## Finding the thickness of a film with (10-10) faces that sets the surface energy of FeNi (R-3m)

The surface energy of FeNi (R-3m) should come to 2.223 J/m², give or take 0.009 J/m². We vary the thickness of a film with (10-10) faces and compute the surface energy with MACE-MPA-0 in MACE. The search is limited to 3.6, 4.4, 5.1 and 5.8 Å. Runs at other settings are not possible.

The first run, at 5.8 Å, gives 2.313 J/m².

The first run used an end setting and gave a value that was too high. Only settings on one side remain. The next is 4.4 Å, which gives 2.143 J/m².

The results at 4.4 Å and 5.8 Å bracket the target. The run at 5.1 Å, in between, gives 2.226 J/m².

This lies within the tolerance of the target. The search took three runs.